The task is to find the biaxial strain in the (110) plane at which Al2Os (I4/mmm) has a bulk modulus of 198.1 GPa, to within 1.0 GPa. The calculations use PBEsol in Quantum ESPRESSO. The data set covers the settings -1, -0.5, 0, +0.5 and +1 % and no others.

At +1 %, the starting point, the result is 187.1 GPa.

Run one used an extreme setting and fell short of the target. With only one direction left to try, +0.5 % came next and gave 193.8 GPa.

Drawing a straight line through the last two points gives about +0.18 % for the target. The nearest setting we can use is 0 %. It gives 200.5 GPa.

For this case no setting is good enough. The target of 198.1 GPa lies between the results for 0 % and +0.5 %, neighbours in the list of settings, and both miss it by more than the tolerance. 0 % comes closest, at 200.5 GPa, and a straight line through the two results meets the target at about +0.18 %.

The following table gathers the runs from the text above, kept in the order in which they were done.

\begin{tabular}{lr}
\hline
strain (\%) & bulk modulus (GPa) \\
\hline
1 & 187.1 \\
0.5 & 193.8 \\
0 & 200.5 \\
\hline
\end{tabular}